We sought the pressure at which the transverse speed of sound of Be (hcp) reaches 8.529 km/s, within 0.008 km/s, using PET-OMAD-S calculations in UPET. Only the settings 0, 1.5, 3, 4.5 and 6 GPa are accessible in the present set of runs.

We started at 3 GPa, which gives 8.513 km/s. A second run at 4.5 GPa, made because the first value was too low and the direction not yet known, yields 8.554 km/s. Between the adjacent settings 3 GPa and 4.5 GPa the result passes through the target of 8.529 km/s, yet neither falls within the tolerance. 3 GPa gives the nearest value, 8.513 km/s. Interpolating linearly, the target would be met at about 3.6 GPa.